This section records a search among 10 crystals of three elements for one with a minimum direct gap of 0.76 eV, within 0.10 eV. Each candidate was calculated in turn with RPBE in VASP 6.6.1. The structures used here were relaxed beforehand with PBEsol.

The mean atomic mass of each candidate is already known and is listed below.

```
candidate,structure,mean atomic mass (u)
AlBN2,Pmn2_1,16.45
Pb5Se4S,I4/mmm,138.39
SiGeO4,P2_1,27.45
LiAgCl2,P4/mmm,46.43
Sc2Zr2O7,Fd-3m,34.94
ScAlN2,R-3m,24.99
ZrTiO4,P-4m2,33.85
Cd5Te3Se2,I-4m2,110.28
Sc5AlN6,C2/m,27.98
Ti2Ag5F13,C2/m,44.10
```

For crystals of three elements, earlier results indicate that a higher mean atomic mass mostly goes with a smaller value of minimum direct gap, and I chose the candidates with this in mind.

My first calculation was for Pb5Se4S. The result is 0.33 eV. The result lies below the target, so the next candidate was Cd5Te3Se2, with a lower mean atomic mass of 110.28 u. Its result is 0.71 eV. I therefore take this crystal as the answer to the search, after two runs in total.